Search over biaxial strain in the (001) plane for a target volume per atom of Rb2InCuCl6 (Fm-3m)

For Rb2InCuCl6 (Fm-3m), the question was at which biaxial strain in the (001) plane its volume per atom would equal 26.24 Å³, within 0.04 Å³. It was answered with r2SCAN calculations run in VASP 6.6.1. The calculations could be set up only at the following settings: -2.4, -1.2, 0, +1.2 and +2.4 %.

The starting point was 0 %, where the value came out as 25.71 Å³. At this point the result was too low. It is known that stretching a crystal usually gives it more volume, so the search moved to +2.4 %. This gave 26.23 Å³. The target of 26.24 Å³ was reached at +2.4 %, with 26.23 Å³, after two runs.